Let's find which biaxial strain in the (0001) plane brings the volume per atom of BaSnF6 (R-3) to 14.729 Å³, within 0.030 Å³. The calculations use r2SCAN in VASP. Runs exist for -0.75, 0, +0.75 and +1.5 %. Those are the only settings we can pick from.

Starting at 0 %, the result is 14.530 Å³. The value so far is too low. We know that stretching a crystal usually gives it more volume, so the next setting should lie on the side that corrects this. That points to +0.75 %, which gives 14.718 Å³. Since this is within the tolerance of the target value, there is no need for another run.